Looking through crystals with the Heusler structure for the right density

The task here is to pick out, from 8 crystals with the Heusler structure, one with a density of 11.113 g/cm³ to within 0.200 g/cm³. The density is calculated one crystal after another, using r2SCAN in GPAW 26.7.0. Known mean atomic mass for all candidates:

```
candidate  mean atomic mass (u)
LiCrRu2                      65
Ni2AuSi                      86
LiInAg2                      84
TiNi2Au                      91
VGaNi2                       60
NaLi2P                       17
TiZnPt2                     126
LiMg2Tl                      65
```

Earlier results for crystals with the Heusler structure show that those with a higher mean atomic mass mostly have a higher density as well. That guides which candidate to try.

NaLi2P goes first and comes out at 1.852 g/cm³.

The result is below the target, so the next candidate should have a higher mean atomic mass. TiNi2Au has 91 u and comes out at 11.231 g/cm³.

This crystal fits the target of 11.113 g/cm³. The search ends here.